Mean nearest-neighbour distance of TiVC2 (R-3m) as a function of biaxial strain in the (11-20) plane

The aim is to find the biaxial strain in the (11-20) plane at which the mean nearest-neighbour distance of TiVC2 (R-3m) reaches 2.117 Å, within 0.002 Å. This is determined by calculations with PBE in VASP. Runs are restricted to the settings -2, -1, 0, +1 and +2 %.

At +1 %, the first run yields 2.113 Å.
At this stage the result was too low. It is known that stretching a crystal usually moves its atoms apart. Accordingly, the search moved to +2 %, where the calculated value was 2.118 Å.
This result lies within the tolerance, and the search ended.
Interpolation between the runs places exactly 2.117 Å at about +1.80 %.